This search looks for the biaxial strain in the (010) plane that brings the density of Mg3B5C (Amm2) to 2.850 g/cm³. A deviation of up to 0.010 g/cm³ is accepted. All runs use PBE in GPAW. The set of possible settings was limited to -2.4, -1.2, 0, +1.2 and +2.4 %.

Run one is at 0 %, with a result of 2.783 g/cm³. The value obtained so far is too low. Since stretching a crystal usually lowers its density, the search moves to −1.2 %. This run gives 2.844 g/cm³. This is close enough to the target value of 2.850 g/cm³. The search therefore ends.